### Finding the pressure that gave Co3NiRuSi10 (Cm) a set lattice parameter b

The question was at which pressure the lattice parameter b of Co3NiRuSi10 (Cm) came to 3.75 Å, within 0.01 Å. This was answered by MACE-MPA-0 calculations in MACE 0.3.16. The runs were limited to 0, 4, 8 and 12 GPa. No other settings were possible.

Run 1 was made at 0 GPa and gave 3.81 Å.

Since the value was too high and pressure usually shortens the lattice parameters, the setting was moved to 8 GPa. That run gave 3.75 Å.

The result lay within the tolerance, so the search stopped there.